## Finding the biaxial strain in the (0001) plane that gives MgZn2HgS4 (P3m1) the wanted strain normal to the plane

For MgZn2HgS4 (P3m1), I'm looking for the biaxial strain in the (0001) plane that gives a strain normal to the plane of 0.787 % ± 0.200 %, using PET-OMat-S in UPET. The runs are limited to the following settings: -2.4, -1.2, +1.2 and +2.4 %.

At -2.4 % the result is 1.673 %. The value so far is too high. Since a crystal that is stretched in a plane usually gets thinner across it, the next run goes to -1.2 %, which gives 0.831 %. That is within the tolerance, so the search stops here.